### Finding the biaxial strain in the (001) plane that gives Si3Ge3N8 (Imm2) the wanted minimum direct gap

At which biaxial strain in the (001) plane does the minimum direct gap of Si3Ge3N8 (Imm2) reach 3.990 eV, within 0.020 eV? I answer this question with PBE0@PBE calculations in GPAW 26.7.0. The crystal structures used here had already been relaxed with r2SCAN. I can only run the calculation at the following settings: 0, +1, +2 and +3 %.

The first run, at +1 %, gives 4.088 eV.

The value is too high. With only one run I cannot tell in which direction to move, so I try 0 % next and obtain 4.126 eV.

From the last two runs, a straight line suggests about +3.6 %. I take +3 %, the nearest available setting, which gives 3.785 eV.

With the target caught between +1 % and +3 %, the next run is at +2 %, which gives 3.982 eV.

This is within the tolerance, so the search ends here.

To hit 3.990 eV exactly, interpolation between the runs points to about +1.92 %.